# Finding the biaxial strain in the (10-10) plane that gives GaSb (wurtzite) a chosen maximum zone-centre phonon frequency without LO shift

The task: find the biaxial strain in the (10-10) plane at which GaSb (wurtzite) has a maximum zone-centre phonon frequency without LO shift of 216.9 cm⁻¹, to within 0.6 cm⁻¹. We compute with PET-OMat-S in UPET. The set of possible settings consists of -2, -1, 0, +1 and +2 % and nothing in between.

At -1 %, the first calculation yields 213.9 cm⁻¹. This falls short of the target, and one point cannot tell the direction. A second run at 0 % gives 210.3 cm⁻¹. A linear estimate puts the target at about -1.8 %. The closest available setting is -2 %, which yields 217.1 cm⁻¹. That is close enough to the target 216.9 cm⁻¹, and the search ends. It takes three runs in total.